# The share of Ba replaced by Sr at which Ba3Nb2O8 (R-3m) reaches a target band gap

The task is to set the share of Ba replaced by Sr so that the band gap of Ba3Nb2O8 (R-3m) is 4.11 eV, give or take 0.02 eV. We use LDA calculations in SIESTA. The structures used here come from an earlier relaxation with r2SCAN. Only the following settings are possible for the runs: 0, 33.3, 66.7 and 100 %.

The first run is at 33.3 %. It gives 4.26 eV. That is too high. To find out which way to go, we make a second run at 0 %. The result is 4.46 eV. A linear estimate from the last two runs gives about 58 %. The closest setting we have is 66.7 %. The run there gives 4.15 eV.

The last change was in the right direction. It was not enough, so we go on to 100 %. This gives 4.10 eV. So the target of 4.11 eV is met within the tolerance. It took four runs. Between the runs, interpolation gives about 93.3 % for exactly 4.11 eV.